Which of 10 crystals that contain vanadium has a density of 5.096 g/cm³, within 0.300 g/cm³? The density is calculated for one candidate at a time, with PBEsol in Quantum ESPRESSO 7.5.

The candidates and their known values of the mean atomic mass are given below.

| candidate | structure | mean atomic mass (u) |
|---|---|---|
| VInGe2 | R3m | 77.76 |
| VW3N4 | P-6m2 | 82.31 |
| ZrVW2N2 | Amm2 | 89.64 |
| V2AlC | P6_3/mmc | 35.22 |
| KVCuN2 | P-4m2 | 36.32 |
| TiTaV2Si8 | C222 | 46.28 |
| Nb2VC3 | Immm | 45.46 |
| VP | NiAs type | 40.96 |
| VAl3O6 | R3 | 22.79 |
| VRh | P4/mmm | 76.93 |

Earlier results for crystals that contain vanadium show that those with a higher mean atomic mass mostly have a higher density. This guides the choice of candidates.

For KVCuN2, the first candidate, the calculated density is 4.051 g/cm³. To bring the value up, the search moves to a higher mean atomic mass. With 45.46 u, Nb2VC3 is chosen, and it gives 7.319 g/cm³. A linear estimate based on the last two results points to a mean atomic mass of about 39.24 u, and VP, the nearest remaining candidate at 40.96 u, yields 5.286 g/cm³. This is the crystal that was sought, and no further candidates need to be checked.